### Which biaxial strain in the (0001) plane gives WSeS (P6_3mc) the wanted in-plane stress

For WSeS (P6_3mc), the biaxial strain in the (0001) plane giving an in-plane stress of -4.879 GPa within 0.400 GPa is sought by calculation (GFN1-xTB, tblite 0.8.0). Only the following settings are open for runs: -2, -1, +1 and +2 %.

Initial setting +2 %. Result: 4.100 GPa. So far the value is too high. The next run uses +1 %, chosen because more stretching needs more tensile stress. It gives 2.127 GPa. From a linear estimate through the last two points, the target lies at about -2.6 %. The nearest setting available is -2 %, which gives -4.750 GPa. The target was -4.879 GPa, and this result is within tolerance. Done.

All runs described above are listed below in the order they were made.

| strain (%) | in-plane stress (GPa) |
|---|---|
| 2 | 4.100 |
| 1 | 2.127 |
| -2 | -4.750 |